Finding the biaxial strain in the (0001) plane at which GaBO3 (R-3c) reaches a set density

I want the biaxial strain in the (0001) plane that brings the density of GaBO3 (R-3c) to 4.68 g/cm³, within 0.02 g/cm³, and I find it through PET-OMat-S calculations in UPET. Calculations can be run at -3, -1.5, 0, +1.5 and +3 %, but not at values in between or beyond these.

My first run is at 0 % and gives 4.78 g/cm³.

At this point the result was too high. It is known that stretching a crystal usually lowers its density, so the next run used +3 % and gave 4.59 g/cm³.

The straight line through the last two results crosses the target at about +1.6 %. At the nearest setting, +1.5 %, I get 4.68 g/cm³.

That is within the tolerance, so the search stops here.